This entry determines the biaxial strain in the (001) plane at which the in-plane stress of TiN (rock salt) reaches 5.8 GPa, within 1.0 GPa, using PBE calculations in GPAW. The data cover the settings -2, -1, +1 and +2 % and no others.

The first run, at −2 %, gives −15.2 GPa. The value so far is too low. Since more stretching needs more tensile stress, the next setting is −1 %, on the side this points to. It gives −7.2 GPa. A straight line through the last two runs reaches the target at about +0.6 %. The nearest available setting is +1 %, which gives 6.3 GPa. Here the result is close enough to 5.8 GPa to fall within the tolerance, which ends the search.

The runs described above are listed below in the order in which they were made.

```json
[
  {"strain (%)": -2, "in-plane stress (GPa)": -15.2},
  {"strain (%)": -1, "in-plane stress (GPa)": -7.2},
  {"strain (%)": 1, "in-plane stress (GPa)": 6.3}
]
```